Which biaxial strain in the (0001) plane gives AlGaBiSb (P3m1) the maximum zone-centre phonon frequency without LO shift I want

To find the biaxial strain in the (0001) plane at which the maximum zone-centre phonon frequency without LO shift of AlGaBiSb (P3m1) comes to 299.28 cm⁻¹, give or take 0.60 cm⁻¹, I did a series of PET-OMat-S runs in UPET. I have -1.5, -0.75, 0, +0.75 and +1.5 % to choose from when setting up runs, and nothing in between.

First run: +0.75 %, result 290.87 cm⁻¹.

The value is below the target. To see which direction raises it, I ran 0 % next and got 293.21 cm⁻¹.

The linear estimate from the last two points is about −1.95 %. I ran the closest available setting, −1.5 %, and got 299.13 cm⁻¹.

That is close enough to 299.28 cm⁻¹, so I ended the search here.